## Selecting from crystals that contain tungsten by density

Using Quantum ESPRESSO 7.5 with PBEsol, the workflow calculates the density of 16 crystals that contain tungsten one by one until it finds a value of 7.464 g/cm³, within 0.300 g/cm³.

Already known for every candidate, the mean atomic mass is given in the following table.

| candidate | mean atomic mass (u) |
|---|---|
| WN (P6_3/mmc) | 98.92 |
| Nb2W (I4/mmm) | 123.22 |
| Ta3WC4 (R-3m) | 96.84 |
| ZrHfW2N4O4 (P1) | 63.12 |
| WMoN (I-4m2) | 97.93 |
| WP (wurtzite) | 107.41 |
| W2MoSi3Ge3 (I4mm) | 85.09 |
| TiWN2 (P4/mmm) | 64.93 |
| NbWMo5 (Fmm2) | 108.07 |
| Hf2WC3 (I4/mmm) | 96.14 |
| Nb6W (Fmmm) | 105.90 |
| TiWO5 (Pm) | 44.53 |
| CsW3O9 (P6/mmm) | 63.72 |
| HfWO4 (P4/mmm) | 71.05 |
| WSeO6 (P4mm) | 44.85 |
| Ba2MnWO6 (Fm-3m) | 60.94 |

Among crystals that contain tungsten, earlier results show that those with a higher mean atomic mass mostly have a higher density. This guides the choice of the next candidate. The first calculation, for Ta3WC4, yields 14.956 g/cm³. With the last result too high, TiWO5 is chosen next for its lower mean atomic mass of 44.53 u. Its calculation gives 6.234 g/cm³. A linear estimate based on the last two results points to a mean atomic mass of about 51.91 u, so WSeO6, whose mean atomic mass of 44.85 u is nearest among those left, is calculated next. It gives 5.745 g/cm³. For WSeO6 the value moved away from the target, which the rule of thumb did not predict. The mean atomic mass therefore does not decide the outcome alone, and the search continues. With the last result too low, Ba2MnWO6 is chosen next for its higher mean atomic mass of 60.94 u. Its calculation gives 7.445 g/cm³. This crystal is therefore the one the search was looking for, and the search ends after four runs.